### Minimum direct gap of Si (diamond) tuned by thickness of a hydrogen-capped film with (111) faces

Goal: a minimum direct gap of 1.61 eV (within 0.02 eV) for Si (diamond), to be reached by adjusting the thickness of a hydrogen-capped film with (111) faces. All runs used PBEsol in Quantum ESPRESSO 7.5. Runs were possible only at 6.3, 9.4, 12.6 and 15.7 Å.

The first run, at 6.3 Å, gave 1.96 eV. The result of the first run, made at an end of the range of settings, was too high. That left only the settings on one side. 9.4 Å was tried next and gave 1.76 eV.

Since the last step had not gone far enough, the next run went further, to 12.6 Å, and gave 1.67 eV. The last step went the right way but not far enough, so the next run was at 15.7 Å, further on. It gave 1.61 eV. That met the target within the tolerance. The search was closed after four runs.